The goal is the strain along [11-20] under uniaxial stress that brings the minimum direct gap of MoSeS (P-6m2) to 1.511 eV, with a tolerance of 0.004 eV. The runs use HSEsol in VASP. The crystal structures come from a prior relaxation with PBE+D3(BJ). Only the settings -1.5, -1, -0.5 and 0 % are available for runs.

We start at 0 % and obtain 1.429 eV. An extreme setting gives the first value, and that value is too low. The search therefore continues on the one remaining side with -1 %, which returns 1.483 eV. A straight line through the two latest results meets the target near -1.52 %, so the next run uses -1.5 % and returns 1.510 eV. This value falls within the tolerance, and the search concludes.